The question addressed here is the thickness of a film with (10-10) faces needed for the ionisation energy of InP (wurtzite) to reach 5.48 eV within 0.01 eV. It is answered by HSE03 calculations run in VASP 6.6.1. Before these calculations, all structures were relaxed with PBE. Calculations are available only at 3.6, 7.3, 10.9 and 14.5 Å.

The first run, at 10.9 Å, gives 5.43 eV.
This is too low, and a single run does not show which direction raises it, so a second run is made at 7.3 Å. It gives 5.48 eV.
This lies within the tolerance, and the search ends after two runs.